Question: which of 16 crystals of four elements reaches an effective hole mass of 1.87 mₑ, to within 0.10 mₑ? Candidates are run one after another with PBE in Quantum ESPRESSO. Before these calculations, all structures had been relaxed with PBEsol. The table below lists the minimum direct gap of each candidate, as found in earlier calculations.

| candidate | structure | minimum direct gap (eV) |
|---|---|---|
| GaB3P2N2 | P3m1 | 0.587 |
| Zn3GaInO6 | R3m | 1.109 |
| ZrHfSn2O6 | Fm-3m | 1.780 |
| Al2In2Sb3As | Pmm2 | 0.360 |
| SiGeSn2O6 | R3 | 3.086 |
| Zr2HfSnS8 | I-4 | 1.144 |
| LuTa2AlO8 | P2 | 4.025 |
| AlGaSbAs | R3m | 0.425 |
| HfTiN2O | Cm | 1.762 |
| Y2SiGeO7 | Cm | 4.617 |
| Bi2SeCl2O | P-4m2 | 1.444 |
| RbScTiO4 | I4mm | 2.349 |
| Si2GeSnO8 | Cmm2 | 2.462 |
| AuAsP2Se7 | C2 | 0.713 |
| Si2As3PO14 | P1 | 2.830 |
| BaSrPdO3 | Imm2 | 0.712 |

Earlier results for crystals of four elements show that those with a larger minimum direct gap mostly have a larger effective hole mass. This helps decide which candidate to try next.

The search begins with Zn3GaInO6, at 0.97 mₑ. Since that is too low, we pick Si2GeSnO8, whose minimum direct gap is larger at 2.462 eV. Its result is 1.43 mₑ. Drawing a straight line through the last two points, the target should sit near a minimum direct gap of 3.756 eV. LuTa2AlO8 is nearest among those left, with 4.025 eV, and comes out at 1.93 mₑ. So this is the crystal we were looking for.